Question: at which strain along [0001] under uniaxial stress does the uniaxial stress of CrWN2 (P-3m1) reach −13.72 GPa, within 2.00 GPa? Calculations with SevenNet-l3i5 in SevenNet are used to find out. Calculations are limited to -2, -1, +1 and +2 %.

Beginning with −1 %, the value comes out at −8.99 GPa. Current value too high. As more stretching needs more tensile stress, −2 % is the setting to try now. It gives −16.57 GPa. Between −2 % and −1 % the result passes −13.72 GPa, yet both miss the tolerance. There is no setting in between. Best available: −2 %, giving −16.57 GPa. By a straight line between the two, the target would be reached at roughly −1.6 %.